Here we ask which of 11 crystals that contain platinum comes within 4.0 GPa of an elastic constant C44 of 40.7 GPa. Calculations with SevenNet-l3i5 in SevenNet are run for one candidate after another. Earlier calculations give us a starting point: the formation energy of each candidate, shown in the table below.

```
candidate,formation energy (eV/atom)
Cs4PtRuF12 (P-3m1),-2.31
NiPtSi (half-Heusler),-0.63
Ni3PdPt2Si6 (P4mm),-0.50
HfPtSi (half-Heusler),-1.01
ThPtSn (half-Heusler),-1.07
YPtSb (half-Heusler),-1.23
MnPt3 (Cu3Au type),-0.36
AlCuPtRu2 (I4mm),-0.29
Ga2PtRh (P4/mmm),-0.59
Cs4PtIrF12 (P-3m1),-2.23
AlAgPtRu2 (I4mm),-0.08
```

When choosing among crystals that contain platinum, it helps that a higher formation energy has mostly gone with a higher elastic constant C44 in earlier results for such crystals. We let this guide the search.

We begin with AlCuPtRu2, which gives 105.6 GPa. The value lies above the target, so we turn to YPtSb, whose formation energy of -1.23 eV/atom is lower. It comes out at 38.9 GPa. This is the crystal that meets the target, found after two runs.